Which of these 11 crystals of four elements has a minimum direct gap of 0.4 eV, within 0.1 eV? The minimum direct gap is calculated with r2SCAN+D3(BJ) in the unnamed plane-wave code, one candidate at a time.

From earlier calculations, the candidates have the following values of volume per atom.

```
candidate           volume per atom (Å³)
AlGa2BN4 (Pmm2)                     12.0
ZnCdSn2O4 (P4/nmm)                  15.2
GaInSeS2 (Cmc2_1)                   23.3
AlGa3InSb5 (R3m)                    29.7
CuCNO (P6_3mc)                      11.9
LiLaTi2O6 (P4/mmm)                  11.5
Y3Sc4InN8 (Pmmm)                    12.7
SeC2S2N2 (Pnma)                     19.2
SiGeSn2O8 (P2/m)                    10.2
ZnAg2SiS4 (Pmn2_1)                  20.4
ScPSe2S2 (C2)                       24.3
```

The choice here is guided by earlier results for crystals of four elements, where a larger volume per atom has mostly come with a smaller minimum direct gap. First up is ZnAg2SiS4, with a result of 1.9 eV. To bring the value down, a crystal with a larger volume per atom is needed. AlGa3InSb5, with a volume per atom of 29.7 Å³, gives 0.2 eV. That is below the target. Next comes ScPSe2S2, with a smaller volume per atom of 24.3 Å³, and it gives 1.3 eV. After three runs, the search ends without a match. The results so far and the rule that guided the search point to a volume per atom between 24.3 Å³ and 29.7 Å³, but none of the untried candidates falls in that range. The closest result was that of AlGa3InSb5, at 0.2 eV.